This search asks which biaxial strain in the (100) plane gives Fe4Co3Ni (I4/mmm) a volume per atom of 11.352 Å³, within 0.030 Å³. The calculations are done with PBE in the unnamed plane-wave code. Runs can be done at -2.4, -1.2, 0, +1.2 and +2.4 %, but not at any setting in between or beyond.

The search begins at 0 %, with a result of 11.536 Å³.

The current result is too high. Given that stretching a crystal usually gives it more volume, the setting -1.2 % is the sensible next step, and it yields 11.361 Å³.

This result is close enough, so no further runs are needed.